# Adjusting the pressure to bring InNi2 (P6_3/mmc) to a target volume per atom

At what pressure does the volume per atom of InNi2 (P6_3/mmc) reach 13.851 Å³, within 0.030 Å³? To be settled by PET-OMat-S calculations in UPET. Calculations are limited to the settings 0, 1.5, 3, 4.5 and 6 GPa.

The first calculation, at 4.5 GPa, comes out at 13.595 Å³. As the value is too low and pressure lowers the volume per atom, the search moves to 1.5 GPa. This gives 13.862 Å³.

That meets the target of 13.851 Å³ within tolerance. No further runs needed. An interpolation between the runs puts the exact value of 13.851 Å³ at about 1.62 GPa.